**Screening of crystals of space group P6/m for volume per atom**

Which of 11 crystals of space group P6/m has a volume per atom of 11.31 Å³, within 0.07 Å³? The volume per atom is calculated for one candidate at a time with PBE in VASP 6.6.1.

The mean atomic mass of each candidate is already known:

```
candidate   mean atomic mass (u)
Zr6TaNi6B8                  55.6
Ta6NbNi6C8                  77.5
Nb7Mn6B6C2                  50.9
TaNb6Co6C8                  56.6
Ta6NbMn6C8                  76.4
V7Ru6C8                     50.4
NbCr6Ru6B8                  52.3
V7Ru6P8                     57.7
Ta7Ni6C8                    81.7
V7Ni6C8                     38.3
NbV6Ru6B8                   52.0
```

Candidates are selected according to a trend among crystals of space group P6/m: earlier results show that a higher mean atomic mass mostly goes with a larger volume per atom.

For V7Ni6C8, the first candidate, the volume per atom comes out as 9.85 Å³. Since the value is too low, V7Ru6P8 follows, with its higher mean atomic mass of 57.7 u. The result is 13.38 Å³. From the last two results, a linear estimate gives a mean atomic mass of about 46.3 u. The closest candidate left is V7Ru6C8 (50.4 u), which gives 10.06 Å³. A straight line through the last two results puts the target at a mean atomic mass of about 53.1 u. Of those left, NbCr6Ru6B8 comes nearest (52.3 u) and gives 10.25 Å³. Too low, so the search turns to a higher mean atomic mass, choosing TaNb6Co6C8 (56.6 u), which gives 11.33 Å³. This crystal meets the criterion, and the search concludes after five runs.